The task was to determine the biaxial strain in the (001) plane that brings the strain normal to the plane of ReMo2 (Fmmm) to 1.516 % within 0.200 %. I used PBEsol in Quantum ESPRESSO for this. The calculations can only be carried out at -2, -1, +1 and +2 %, so the answer is limited to these settings.

The calculation at −2 %, the first of the series, gave 1.965 %.

It is known that a crystal that is stretched in a plane usually gets thinner across it. As the value was too high, the next run used −1 %, and the result was 0.956 %.

I was not able to find a setting that reaches the target. The results for −2 % and −1 %, which are adjacent among the available settings, bracket 1.516 % without either being within the tolerance. The closest result is that of −2 %, 1.965 %. On a straight line between the two, the target would be reached at about −1.6 %.